**Matching a target surface energy within films with (11-20) faces**

The task is to find, among 8 films with (11-20) faces, one with a surface energy of 1.27 J/m² ± 0.05 J/m². The candidates are calculated one after another with PBE in the unnamed plane-wave code.

Earlier calculations have already determined the mean nearest-neighbour distance of each candidate. These values are listed here.

```
candidate        crystal structure    film  mean nearest-neighbour distance (Å)
GaInSbAs(11-20)                R3m   8.8 Å                                2.604
NbSiC2(11-20)                 P3m1   4.8 Å                                1.899
InN(11-20)                wurtzite   3.6 Å                                2.073
Al2AsP(11-20)                  R3m   4.0 Å                                2.348
NaBiS2(11-20)                 R-3m  16.3 Å                                2.706
Si5C3(11-20)                   R3m   4.8 Å                                1.812
WMoN2(11-20)                  P3m1   7.3 Å                                1.991
ZrTiInN(11-20)               P-6m2   4.8 Å                                2.286
```

For films with (11-20) faces, earlier results suggest that a larger mean nearest-neighbour distance usually comes with a lower surface energy, so the choice follows that trend.

For Al2AsP(11-20), chosen first, the result is 0.62 J/m². The last value is too low. Choosing a smaller mean nearest-neighbour distance leads to WMoN2(11-20), with a mean nearest-neighbour distance of 1.991 Å, which gives 1.25 J/m². Its result lies within the tolerance, so this is the crystal that was looked for.